Search over biaxial strain in the (001) plane for a target density of Al3Ni5 (Cmmm)

At which biaxial strain in the (001) plane does the density of Al3Ni5 (Cmmm) come to 7.194 g/cm³, to within 0.010 g/cm³? Calculations with EAM in LAMMPS are used to find out. Settings other than -3, -2, -1 and 0 % cannot be run.

Run 1 at 0 % gives 6.957 g/cm³. The current result is too low. Since stretching a crystal usually lowers its density, the next run uses -1 %, on the side this indicates. It gives 7.032 g/cm³.

A linear estimate from the last two points puts the target near -3.2 %. The run at -3 %, the closest available setting, gives 7.193 g/cm³. The deviation from the target is within the tolerance, which ends the search.